### Target density of CaZn2Cu3 (Cmmm): scan over strain along [100] under uniaxial stress

The question was at which strain along [100] under uniaxial stress the density of CaZn2Cu3 (Cmmm) would come to 6.41 g/cm³, with a tolerance of 0.01 g/cm³. Calculations with PBEsol in VASP were used to answer it. The available settings were -3, -1.5, 0, +1.5 and +3 %, and no runs were made at other values.

The first run, at +1.5 %, gave 6.45 g/cm³.

The result was too high, and it is known that stretching a crystal usually lowers its density. The search therefore moved to +3 %, which gave 6.41 g/cm³. That result was close enough to 6.41 g/cm³, so the search stopped after two runs.